## Exercise: setting the mean nearest-neighbour distance of AlIn3P4 (I-42m) by changing the share of In replaced by Ga

Using PBE in SIESTA 5.4.2, we search for the share of In replaced by Ga at which the mean nearest-neighbour distance of AlIn3P4 (I-42m) equals 2.4755 Å within 0.0040 Å. You can only run the calculation at the following settings: 0, 16.7, 66.7, 83.3 and 100 %.

At 16.7 %, the first calculation gives 2.4666 Å. Too low so far. Since one run says nothing about the direction, we add a run at 0 %. It gives 2.4770 Å.

This is within the tolerance, so the search ends here. By interpolation, the setting for exactly 2.4755 Å is about 2.4 %.